The mean nearest-neighbour distance of ZnS (R3m) is to be brought to 2.3253 Å, within 0.0006 Å, by adjusting the strain along [0001] under uniaxial stress. Each setting is calculated with PBEsol using VASP. Calculations are available only at the following settings: -1, 0, +1 and +2 %.

The first run, at 0 %, gives 2.3200 Å. It is known that stretching a crystal usually moves its atoms apart. With the current value too low, the next run therefore uses +2 % and returns 2.3251 Å. That is close enough to 2.3253 Å, and no further runs are made. In total two runs were needed.